This section looks among 12 crystals that contain boron for one whose minimum direct gap lies within 0.30 eV of 8.31 eV. Each candidate was calculated in turn with LDA in FLEUR MaX-R8.1. The geometry of each crystal comes from a prior relaxation with r2SCAN+rVV10.

The following table gives the known mean atomic mass for every candidate.

```
candidate,structure,mean atomic mass (u)
BS,R-3m,21.44
BP,R3m,20.89
B2PN,P-6m2,16.65
AlB2N3,Fmm2,15.10
BP,P6_3/mmc,20.89
InB2N3,Fmm2,29.74
GaBAsP,R3m,46.61
BAs,zinc blende,42.87
BN,wurtzite,12.41
BN,R3m,12.41
BN,P-6m2,12.41
BN,zinc blende,12.41
```

For crystals that contain boron, earlier results indicate that the minimum direct gap is mostly smaller where the mean atomic mass is higher. I chose the candidates accordingly.

1. A first calculation for AlB2N3 gave 3.50 eV.
2. To bring the value up, I chose BN (wurtzite), whose mean atomic mass is lower at 12.41 u. Its result was 8.18 eV.

Its value matches the target of 8.31 eV within the tolerance, so this is the crystal I was looking for.